**Determination of the pressure at which Al3B4N7 (Cm) attains a prescribed minimum direct gap**

For Al3B4N7 (Cm), the pressure is sought at which the minimum direct gap amounts to 4.41 eV, with a tolerance of 0.02 eV. Calculations with HSE06@PBE in GPAW serve to find it. The structures used here had previously been relaxed with r2SCAN+rVV10. The settings open to calculation are restricted to 0, 2, 4, 6 and 8 GPa.

At 6 GPa, the first run yields 4.28 eV.

This value is too low. Since a single run does not show in which direction to proceed, a second run is made at 4 GPa. It gives 4.40 eV.

This value lies within the tolerance of the target, so the search is concluded after two runs.